The question here is which of 11 sheets that contain bismuth has an ionisation energy of 6.24 eV, within 0.05 eV. We calculate the ionisation energy one candidate at a time, with r2SCAN+rVV10 in VASP. Each candidate's mean nearest-neighbour distance is known from previous calculations and is listed below.

```
candidate             form  mean nearest-neighbour distance (Å)
SnBiSbTe4         2 layers                                3.055
BiSbTe2S      single layer                                2.972
Bi2Sb2Te4SeS  single layer                                2.962
Ge2Bi2Se5     single layer                                2.825
GeBi2Te4          2 layers                                3.027
PbBi2Te4          2 layers                                3.133
GeBiSbTe4         2 layers                                3.005
Bi2Te3        single layer                                3.097
Bi2S3         single layer                                2.775
AgBiP2Se6         2 layers                                2.327
BiSbTe2Se     single layer                                3.012
```

Among sheets that contain bismuth, a larger mean nearest-neighbour distance has mostly gone with a lower ionisation energy in earlier results, and the search uses this to choose candidates.

1. For GeBi2Te4, the first candidate, we get 5.14 eV.
2. Too low, so we pick a candidate with a smaller mean nearest-neighbour distance. Bi2S3 has 2.775 Å and gives 6.66 eV.
3. Going by a straight line through the last two points, the target should sit at a mean nearest-neighbour distance of about 2.845 Å. The best match still available is Ge2Bi2Se5, with 2.825 Å. Its result is 5.62 eV.

This is where the search stops. Judging by the results and the guiding rule, a matching crystal would have a mean nearest-neighbour distance somewhere between 2.775 Å and 2.825 Å. Among the candidates not yet tried, none lies there. The closest result so far is 6.66 eV, for Bi2S3.